## Search for a target effective hole mass among crystals of space group R3m

Among 12 crystals of space group R3m, a crystal is sought whose effective hole mass equals 0.17 mₑ, within 0.01 mₑ. Each candidate is calculated in turn with PBE in VASP 6.6.1. The following table lists the band gap of each candidate, known from earlier calculations.

```
candidate	band gap (eV)
Al5Ga2As5P2	1.1
Si6Ge	0.5
GeSnTeS	0.4
Mg4Te2SeS	1.6
Mg4ZnTe3S2	1.3
MgTiO3	2.3
Al4GaSb2As3	0.3
MgZn4Se2S3	1.4
Ga7As5P2	0.5
Al5Sb3As2	0.5
AlGa6P7	1.6
Tl3SbS3	1.6
```

Previous results show a trend within crystals of space group R3m: a larger band gap mostly goes with a larger effective hole mass. The search uses this to choose.

1. The first candidate is Al5Sb3As2, with a calculated effective hole mass of 0.20 mₑ.
2. Since the result exceeds the target, the next candidate is GeSnTeS, with a smaller band gap of 0.4 eV. Its result is 0.17 mₑ.

This crystal is therefore the one sought, and the search ends.